**Finding the strain along [0001] under uniaxial stress that gives PbTiO3 (R3m) a target transverse strain**

The aim is to find the strain along [0001] under uniaxial stress at which PbTiO3 (R3m) has a transverse strain of -0.12 % to within 0.02 %, using PBE in Quantum ESPRESSO. Calculations can only be run at the following settings: -2, -1, +1 and +2 %.

The run at -2 % comes out at 0.27 %.

So far the result is too high, and a crystal that is stretched in one direction usually shrinks across it. That points to -1 %, which gives 0.13 %.

Linearly, the target should lie near +0.8 %. The closest setting available is +1 %, and it gives -0.12 %.

That is within the tolerance of the target, so the search stops here.